A target Young's modulus among crystals of two elements

We look for a crystal among 12 crystals of two elements whose Young's modulus is 310 GPa, to within 10 GPa. Candidates are calculated one by one with vdW-DF in SIESTA 5.4.2. Earlier calculations give the mean nearest-neighbour distance for every candidate, as shown in the following table.

| candidate | mean nearest-neighbour distance (Å) |
|---|---|
| LiMg (P4/mmm) | 3.00 |
| ZnCu (CsCl type) | 2.62 |
| ZnO (P4_2/mnm) | 1.99 |
| Mg2Si (antifluorite) | 2.78 |
| OsS2 (Pa-3) | 2.37 |
| ZnO (zinc blende) | 2.03 |
| LiAg (CsCl type) | 2.79 |
| Co3Mo (Cu3Au type) | 2.56 |
| Si3N4 (P6_3/m) | 1.76 |
| LiMg (CsCl type) | 2.99 |
| TaCo3 (Cu3Au type) | 2.60 |
| ZnO (rock salt) | 2.19 |

For crystals of two elements, earlier results suggest that a larger mean nearest-neighbour distance usually comes with a lower Young's modulus, and the search follows this. For the first candidate, LiMg (P4/mmm), the Young's modulus comes out as 40 GPa. Since the value falls short of the target, ZnO (zinc blende) was taken next because of its smaller mean nearest-neighbour distance of 2.03 Å. The result is 132 GPa. Too low. Moving to a smaller mean nearest-neighbour distance, the search takes Si3N4, at 1.76 Å, which returns 308 GPa. Si3N4 gives 308 GPa and meets the target. In total we needed three runs.